The question: at which biaxial strain in its plane does the mean nearest-neighbour distance of Nb2ReMoSeS7 (single layer) reach 2.4372 Å, within 0.0020 Å? Calculations with GFN1-xTB in tblite 0.8.0 answer it. Only the settings -1.5, 0, +1.5 and +3 % are open to us.

The starting point is 0 %. There the value is 2.4245 Å. So far the value is too low. We know that stretching a crystal usually moves its atoms apart. The search therefore moves to +3 %. The result is 2.4495 Å.

By a linear estimate, the target lies at about +1.5 %. The nearest setting available is +1.5 %, which yields 2.4365 Å. The result is close enough to 2.4372 Å. The search is complete after three runs.

For reference, the next table gathers all of these runs in the order in which they were done.

| strain (%) | mean nearest-neighbour distance (Å) |
|---|---|
| 0 | 2.4245 |
| 3 | 2.4495 |
| 1.5 | 2.4365 |